### Which biaxial strain in the (001) plane gives Li6AsClO5 (F-43m) the wanted band gap

We search for the biaxial strain in the (001) plane that brings the band gap of Li6AsClO5 (F-43m) to 3.72 eV, with a tolerance of 0.01 eV. Each run uses PBEsol in Quantum ESPRESSO. Only the settings 0, +0.75, +1.5 and +2.25 % are available for runs.

At 0 %, the first calculation yields 3.80 eV. The first result, taken at an end of the range, was too high. This leaves only one direction open. Running with +0.75 % gives 3.76 eV. A straight line through the last two runs reaches the target at about +1.50 %. The nearest available setting is +1.5 %, which gives 3.73 eV. This meets the target of 3.72 eV within the tolerance, and the search stops.